**Search for the pressure that gives Al3GaO6 (R3) a target volume per atom**

The question is at which pressure the volume per atom of Al3GaO6 (R3) reaches 8.70 Å³, within 0.02 Å³. Calculations with PBEsol in VASP answer it. The set of accessible settings is limited to 0, 4, 8 and 12 GPa.

A first run at 0 GPa gives 8.84 Å³. The current value is too high. It is known that pressure lowers the volume per atom. The next setting is chosen on that basis. The run uses 8 GPa. It gives 8.57 Å³. A linear estimate from the last two runs gives about 4.1 GPa. The closest setting available is 4 GPa. The run there gives 8.70 Å³. This value is within the tolerance around the target of 8.70 Å³. The search is complete after three runs.